## Searching crystals of space group P6_3mc for a target transverse speed of sound

The search covers 11 crystals of space group P6_3mc. The goal is a transverse speed of sound of 2.14 km/s within 0.07 km/s, calculated for each candidate in turn with PBEsol in the unnamed code.

For each candidate you already know the mean atomic mass, as listed here.

| candidate | mean atomic mass (u) |
|---|---|
| YGaCO | 47 |
| AlGaInN3 | 42 |
| Zn2HgTe3 | 119 |
| YScCO | 40 |
| AlGaInAs3 | 73 |
| AlGaInSb3 | 96 |
| NbNiGe | 75 |
| AlGaInP3 | 51 |
| ZrTaAlC | 78 |
| NaCdP | 55 |
| YInCO | 58 |

For crystals of space group P6_3mc, previous calculations show that mean atomic mass and transverse speed of sound mostly move in opposite directions. A higher mean atomic mass thus points to a lower transverse speed of sound, and we choose accordingly.

1. The first candidate is AlGaInP3, and its transverse speed of sound comes out as 3.26 km/s.
2. That is too high, so the next candidate has a higher mean atomic mass: ZrTaAlC, with 78 u. It gives 3.74 km/s.
3. The result for ZrTaAlC moves away from the target, against the rule of thumb, so the mean atomic mass is not all that counts. The search continues. To bring the value down, you take Zn2HgTe3, with a higher mean atomic mass (119 u), and obtain 1.71 km/s.
4. The result lies below the target. You move to a lower mean atomic mass and pick AlGaInSb3 (96 u), which yields 2.16 km/s.

The value is close enough to 2.14 km/s, so this crystal is the answer.